# Finding the biaxial strain in the (0001) plane that gives Si7Ge3 (R3m) a chosen mean nearest-neighbour distance

Using Tersoff in LAMMPS, we look for the biaxial strain in the (0001) plane that brings the mean nearest-neighbour distance of Si7Ge3 (R3m) to 2.3830 Å, within 0.0020 Å. Here the calculation accepts only a few settings, namely -1.5, 0, +1.5 and +3 %.

We start with 0 % and obtain 2.3701 Å. The last value is too low, and stretching a crystal usually moves its atoms apart. So we step to +3 %, where the calculation returns 2.3897 Å.

If we draw a straight line through the last two results, it hits the target near +2.0 %. At +1.5 %, the nearest setting, we obtain 2.3827 Å. This result meets the target within the tolerance, and the search ends.